Which of 12 crystals that contain scandium has an effective hole mass of 0.389 mₑ, within 0.020 mₑ? To find out, the effective hole mass was calculated for one candidate after another with PBE in VASP 6.6.1. Earlier calculations give the minimum direct gap for every candidate, as shown in the following table.

| candidate | structure | minimum direct gap (eV) |
|---|---|---|
| YSc8InN10 | P-1 | 0.93 |
| La2ScAl3O9 | Cmmm | 2.43 |
| YSc2AlN4 | I-4m2 | 0.45 |
| Sc3In2N5 | Immm | 1.13 |
| ScAlSb2 | R3m | 1.24 |
| ScGaInN3 | P2_1/m | 1.49 |
| Sc2AlInN4 | Cmmm | 0.93 |
| Y2ScAlN4 | R-3m | 1.31 |
| Sc2AlIn2BN6 | Cm | 1.43 |
| ScAlIn2N4 | P3m1 | 0.91 |
| Sc3Al2N5 | Immm | 1.06 |
| ScTaSn2O6 | Amm2 | 2.56 |

Previous results indicate that, for crystals that contain scandium, those with a larger minimum direct gap tend to have a larger effective hole mass as well. I used this to select the candidates.

For the first candidate, Sc2AlInN4, the effective hole mass is 0.292 mₑ.

The result falls short of the target, so Sc3In2N5 was chosen for its larger minimum direct gap (1.13 eV). It gives 0.461 mₑ.

A linear estimate based on the last two results suggests a minimum direct gap of about 1.04 eV. Of the remaining crystals, Sc3Al2N5 (1.06 eV) lies nearest to this, and its result is 0.395 mₑ.

This is close enough to 0.389 mₑ to meet the tolerance, so this crystal is the one that was wanted.